Which of 13 crystals that contain lead has an effective electron mass of 0.195 mₑ within 0.020 mₑ? Candidates are calculated one after the other with rVV10 in the unnamed code.

Values of band gap for each candidate, from earlier calculations, are listed below.

\begin{tabular}{lr}
\hline
candidate & band gap (eV) \\
\hline
ZnPbTe2 (P6\_3mc) & 0.4 \\
PbHCl2 (P2\_1/c) & 0.6 \\
Ge4Sn2Pb2SeS7 (Cm) & 1.0 \\
SrPbO2 (Pmc2\_1) & 1.1 \\
BePbS2 (P-6m2) & 1.0 \\
Pb3SO6 (Cmcm) & 2.4 \\
Ge2SnPbSe3S (Cm) & 0.7 \\
NbPb2SbO6 (Pmm2) & 0.6 \\
Ge2Pb2TeSe2S (Pm) & 0.4 \\
TiSnPb2O6 (P4mm) & 1.1 \\
Pb4NClF4 (Cm) & 1.8 \\
ZnPb2F6 (I4/mmm) & 3.4 \\
LaNbPb2O6 (Pmm2) & 1.7 \\
\hline
\end{tabular}

Earlier results show that effective electron masses of crystals that contain lead mostly rise with their band gaps. The choice of candidates follows this.

First run: ZnPb2F6, with an effective electron mass of 0.827 mₑ.

Above target. Next is LaNbPb2O6, with a smaller band gap (1.7 eV). Result: 0.399 mₑ.

Since the value is above the target, SrPbO2 is chosen next for its smaller band gap of 1.1 eV. It yields 0.262 mₑ.

A straight line through the last two results puts the target at a band gap of about 0.8 eV. Of the remaining candidates, Ge2SnPbSe3S comes nearest (0.7 eV), and it gives 0.327 mₑ.

With Ge2SnPbSe3S the deviation increased, against the expected trend. The band gap alone does not account for the result, so further runs follow. Since the value is above the target, ZnPbTe2 is chosen next for its smaller band gap of 0.4 eV. It yields 0.205 mₑ.

This crystal is the one sought, and the search ends.